## Crystals that contain cadmium: finding a match for a target band gap

The question is which of 10 crystals that contain cadmium reaches a band gap of 1.512 eV, give or take 0.060 eV. Each candidate gets its own HSEsol calculation in VASP. The geometries come from an earlier relaxation with PBEsol.

Here's the mean atomic mass of each candidate, which we already know:

| candidate | mean atomic mass (u) |
|---|---|
| CdPb2SeS2 (P3m1) | 111.65 |
| Zn3CdO4 (P3m1) | 46.57 |
| CdSnO3 (R-3) | 55.82 |
| CdPbSeS (P3m1) | 107.66 |
| Cd2TeSe (P-4m2) | 107.85 |
| MgCd3SeS3 (R3m) | 67.09 |
| CdSe (P3_121) | 95.69 |
| CdCu2SnTe4 (I-42m) | 108.58 |
| Zn3Cd2SeS4 (R3m) | 62.82 |
| CdF2 (fluorite) | 50.14 |

For crystals that contain cadmium, a higher mean atomic mass has mostly gone with a smaller band gap in earlier results, so that's a useful guide here.

1. Our first calculation is for CdSnO3, and it gives 2.614 eV.
2. Too high. Next is MgCd3SeS3, whose mean atomic mass is higher at 67.09 u, and it gives 2.372 eV.
3. The linear estimate from the last two results says mean atomic mass should be about 107.14 u. We take CdPbSeS, with 107.66 u, the closest left, and get 1.532 eV.

That's within the tolerance of the target, so we have found our crystal.